This search looks for a crystal among 8 films that contain bromine whose electron affinity comes to 2.6 eV, to within 0.1 eV. Each is calculated in turn with SCAN in VASP. The crystal structures used here had been relaxed with PBEsol.

Earlier calculations supply band gap for all candidates, listed below.

| candidate | crystal structure | film | band gap (eV) |
|---|---|---|---|
| CsVBr3(11-20) | P6_3/mmc | 7.5 Å | 1.738 |
| BaBiBrO2(100) | I4mm | 6.1 Å | 1.822 |
| RbBr(001) | rock salt | 13.6 Å | 4.954 |
| LiBr(001) | rock salt | 13.5 Å | 5.822 |
| CsBr(110) | CsCl type | 12.0 Å | 4.718 |
| Ca2BrN(11-20) | R-3m | 7.3 Å | 1.548 |
| Ca2SbBr(11-20) | P-6m2 | 7.9 Å | 1.443 |
| LiAlBr4(100) | Cmmm | 16.8 Å | 1.187 |

Guide for the selection: in earlier results for films that contain bromine, band gaps and electron affinities mostly move in opposite directions.

Run 1, CsVBr3(11-20): 2.1 eV. Result too low. Next candidate LiAlBr4(100), band gap 1.187 eV, smaller than before. Result 5.2 eV. The last two points, joined by a straight line, reach the target at band gap ≈ 1.649 eV. Next Ca2BrN(11-20) (1.548 eV): 1.5 eV. Linear estimate: band gap near 1.441 eV. Ca2SbBr(11-20), at 1.443 eV, is nearest among those left and gives 2.5 eV. The result is close enough to 2.6 eV, so this crystal is the one. Search finished.